Volume per atom of Ba2ZrTiO6 (P4/mmm) as a function of strain along [110] under uniaxial stress

At what strain along [110] under uniaxial stress does the volume per atom of Ba2ZrTiO6 (P4/mmm) come to 14.099 Å³, to within 0.020 Å³? I looked for it with r2SCAN, run in VASP. The settings available to me are -1.5, 0, +1.5 and +3 %, and nothing in between.

I started at 0 %. That gives 13.869 Å³. The current value is too low. The relevant fact here is that stretching a crystal usually gives it more volume. Following it, the next setting is +3 %. That run gives 14.095 Å³. That result meets the target within the tolerance. No further runs are needed.